To find which of 13 crystals of space group C2 that contain phosphorus has a volume per atom of 21.120 Å³ within 0.400 Å³, we run PBEsol calculations in VASP, one candidate at a time. Below we list the mean atomic mass, which is already available for all candidates.

| candidate | mean atomic mass (u) |
|---|---|
| Cu2Ag4AsPSe8 | 81.0 |
| Mg3BeGe4P8 | 38.8 |
| LuSbP | 109.2 |
| Zn4SiSn3P8 | 55.8 |
| Nb6As5P | 80.3 |
| Pb3P2O8 | 62.4 |
| AlGaP2Se8 | 65.9 |
| CdHgAs2P2 | 87.5 |
| Cd2Sn2AsP3 | 78.8 |
| Cd2Ge2AsP3 | 67.2 |
| Zn2Sn2SbAs2P | 83.8 |
| Ga3InB2P6 | 44.3 |
| Cd2Si2AsP3 | 56.1 |

Looking at earlier results for crystals of space group C2 that contain phosphorus, a higher mean atomic mass usually comes with a larger volume per atom. The search makes use of this.

Our first calculation, for Ga3InB2P6, yields 17.457 Å³. Too low, so a higher mean atomic mass is called for. The next choice is AlGaP2Se8, at 65.9 u, and it yields 24.858 Å³. A linear estimate from the last two results points to a mean atomic mass near 55.0 u. The nearest remaining candidate is Zn4SiSn3P8, at 55.8 u, which yields 21.375 Å³. So this crystal is the one sought, found in three runs.